Which of 11 crystals of space group C2/m that contain oxygen has a minimum direct gap of 3.040 eV, within 0.200 eV? The minimum direct gap is calculated with r2SCAN in VASP, one candidate at a time. All crystal structures had been relaxed with PBE before these calculations.

The table below lists the mean atomic mass of each candidate, which is already known.

| candidate | mean atomic mass (u) |
|---|---|
| Pb6Te5O | 158 |
| Cd2As2O7 | 44 |
| YAl3O6 | 27 |
| Ba4TaGaO8 | 66 |
| LaScO3 | 46 |
| Mg5CdO6 | 27 |
| Lu4ZrSe4O4 | 90 |
| Li2Al3AuO6 | 32 |
| Bi4AsBrO4 | 105 |
| Lu2Si2O7 | 47 |
| MgGeO3 | 29 |

The choice is guided by earlier results for crystals of space group C2/m that contain oxygen: where the mean atomic mass is higher, the minimum direct gap is mostly smaller.

First up: Mg5CdO6, with a minimum direct gap of 3.711 eV. That is too high, so a crystal with a higher mean atomic mass is next: Cd2As2O7, whose mean atomic mass is 44 u. It gives 2.465 eV. From the last two results, a straight line points to a mean atomic mass near 36 u. Running Li2Al3AuO6, at 32 u, gives 2.958 eV. This crystal is the one sought, matching 3.040 eV. The search ends after three runs.